### Co2Ni2RuSi10 (R3m): pressure required for a given lattice parameter c

We look for the pressure at which Co2Ni2RuSi10 (R3m) has a lattice parameter c of 47.04 Å, within 0.04 Å. The runs use MS-B86bl in VASP. Only the following settings are available for calculation: 0, 3, 6 and 12 GPa.

First run: 3 GPa, result 47.70 Å.

The last result is too high, and pressure usually shortens the lattice parameters. Accordingly, 12 GPa is tried next. It yields 47.07 Å. The tolerance is met, so no further run is needed.